We are given 11 crystals of space group I4/mmm and need one with a Young's modulus of 181 GPa, to within 9 GPa. Candidates are calculated one by one using PBE in the unnamed plane-wave code. Here are the candidates together with their volume per atom, taken from earlier calculations.

```
candidate    volume per atom (Å³)
KLaZrSnO6                    14.1
Cs2Pb2I5Br                   50.8
Zr2N2O                       18.0
SrCa2F6                      14.9
Ba3Sn2O7                     15.9
TaAl3                        15.9
Y2ScInN4                     13.6
Na4MgTe2Cl2                  26.4
Fe4Co3Ni                     11.5
Co2Au                        13.4
Y2Sc3N5                      12.9
```

For crystals of space group I4/mmm, a larger volume per atom mostly goes with a lower Young's modulus, as earlier results show. We use this to choose.

A first calculation on Na4MgTe2Cl2 returns 33 GPa. Too low, then. Next is Fe4Co3Ni, whose volume per atom of 11.5 Å³ is smaller, and it yields 175 GPa. This is the crystal we were looking for, so the search ends.